We look for a crystal with a formation energy of -0.17 eV/atom, within 0.03 eV/atom, among 8 crystals of three elements, calculating one candidate after another with AM05+SOC in VASP. The candidates and their known values of mean atomic mass are these:

| candidate | structure | mean atomic mass (u) |
|---|---|---|
| MgAgSn | half-Heusler | 83.6 |
| Al2PtRu | P4/mmm | 87.5 |
| Al2PtMo | P4/mmm | 86.2 |
| MgAuSn | half-Heusler | 113.3 |
| Al2PtW | P4/mmm | 108.2 |
| MgZnSn | half-Heusler | 69.5 |
| MgCuSn | half-Heusler | 68.9 |
| HfPtSi | half-Heusler | 133.9 |

Looking at earlier results for crystals of three elements, a higher mean atomic mass generally comes with a lower formation energy. This trend, limited to crystals of three elements, shapes the search.

Beginning with HfPtSi, we obtain a formation energy of -1.03 eV/atom. That is too low, so the next candidate should have a lower mean atomic mass: MgZnSn, with 69.5 u. It gives -0.09 eV/atom. To bring the value down, the next choice has a higher mean atomic mass: MgAgSn, at 83.6 u, giving -0.17 eV/atom. This crystal is the one the search set out to find.